**Searching crystals of space group Pm-3m for a target band gap**

The aim is a band gap of 3.71 eV (within 0.10 eV) among 12 crystals of space group Pm-3m. PBEsol calculations in VASP treat one candidate at a time.

From earlier calculations, the volume per atom of every candidate is already known and is given in the following table.

```
candidate  volume per atom (Å³)
Li8S3O                    13.27
K4HCl3                    29.33
HfCr3N4                    9.54
Ti3AlC                    14.20
In4C3N                    13.29
ZrV3N4                     9.46
K4Cl3F                    28.28
Sr3SbCl3                  34.34
CsK3I4                    47.19
Mg3PH3                    15.68
Y4Bi3As                   28.75
Mg3AsN                    14.87
```

Guided by earlier results for crystals of space group Pm-3m, in which a larger volume per atom mostly accompanies a larger band gap, the search picks candidates accordingly.

The calculation for Ti3AlC comes first and returns 0.00 eV. Since the value is too low, CsK3I4 is tried next, having a larger volume per atom of 47.19 Å³. It yields 3.66 eV. The result matches the target of 3.71 eV, so this crystal is the one sought.